Using PET-OMAD-S in UPET, the maximum zone-centre phonon frequency without LO shift was calculated for one candidate at a time, to find which of 11 crystals of space group P-4m2 reaches 376.2 cm⁻¹, within 20.0 cm⁻¹. The mean atomic mass of every candidate is already known and is listed below.

| candidate | mean atomic mass (u) |
|---|---|
| ZrSnO4 | 45.7 |
| In4Sb3As | 112.4 |
| LiIn3As2Se2 | 82.4 |
| Si5Ge6Sn | 57.9 |
| Zr2Al3Sn3 | 77.4 |
| MoSiC2 | 37.0 |
| CdPbSe2 | 119.4 |
| Ga4AsP3 | 55.8 |
| Al3InP4 | 40.0 |
| CsBaInP2 | 89.4 |
| MgHgS2 | 72.3 |

Earlier results for crystals of space group P-4m2 show that those with a higher mean atomic mass mostly have a lower maximum zone-centre phonon frequency without LO shift. This guides the choice of the next candidate. The first candidate is Zr2Al3Sn3, whose maximum zone-centre phonon frequency without LO shift comes out at 264.6 cm⁻¹. The value falls short, which points to a crystal with a lower mean atomic mass. Next is Si5Ge6Sn (57.9 u), giving 393.1 cm⁻¹. That settles it. This crystal is the one looked for, after two runs in total.